# Picking a crystal from films with (0001) faces by its band gap

The task is to pick out, among 14 films with (0001) faces, one with a band gap of 3.7 eV, within 0.2 eV. Each candidate is calculated in turn with PBEsol in Quantum ESPRESSO 7.5.

Each candidate's mean nearest-neighbour distance has been calculated before, and those values are collected below.

```
candidate	crystal structure	film	mean nearest-neighbour distance (Å)
Ni(0001)	hcp	22.1 Å	2.4412
MgSnO3(0001)	R-3	9.4 Å	1.9941
Ni3Sn(0001)	P6_3/mmc	4.2 Å	2.4698
Sc2O3(0001)	R-3c	7.1 Å	2.0212
Ag(0001)	–	7 Å, Ag at the surface	2.8521
Zr3CN(0001)	R-3	10.5 Å	2.1885
Ti3S4(0001)	P6_3/m	8.4 Å	2.3493
LiNbO3(0001)	R-3	9.4 Å	1.9151
BiSb(0001)	–	8 Å, Sb at the surface	3.0218
TiZnO3(0001)	R-3	18.4 Å	1.8931
Co(0001)	hcp	9.9 Å	2.4107
Al2O3(0001)	R-3c	6.5 Å	1.7844
Te(0001)	P3_121	6.0 Å	3.0297
ScInO3(0001)	R-3	4.8 Å	2.0054
```

The choice is guided by a trend seen in earlier results for films with (0001) faces: those with a larger mean nearest-neighbour distance mostly have a smaller band gap.

The calculation begins with Al2O3(0001) and returns 5.1 eV. That is too high, so the next candidate should have a larger mean nearest-neighbour distance: Sc2O3(0001), with 2.0212 Å. It gives 4.8 eV. A linear estimate places the target at a mean nearest-neighbour distance of around 2.8895 Å, so the next candidate is Ag(0001), whose mean nearest-neighbour distance is 2.8521 Å. It gives 0.0 eV. Following a straight line through the last two points leads to a mean nearest-neighbour distance of about 2.2116 Å. The best match left is Zr3CN(0001), with 2.1885 Å, and the calculation returns 0.0 eV. After four runs, the search ends without a match. Judging by the results gathered so far and the rule that steered the search, the crystal we are looking for should have its mean nearest-neighbour distance somewhere between 2.0212 Å and 2.1885 Å, yet none of the candidates still untried falls in that window. The nearest result came from Sc2O3(0001), at 4.8 eV.